I want the thickness of a film with (0001) faces at which TaSiGe (P3_212) has a mean nearest-neighbour distance of 2.5998 Å, to within 0.0020 Å. To find it, I run PET-MAD-S 1.6 calculations in UPET. The settings available to me are 4.4, 6.6, 8.9 and 11.1 Å, and nothing in between.

The first run, at 6.6 Å, gives 2.5884 Å.

The result falls short of the target. I do not yet know the direction, so I try 11.1 Å next, giving 2.5990 Å. The result lies within the tolerance, and I end the search.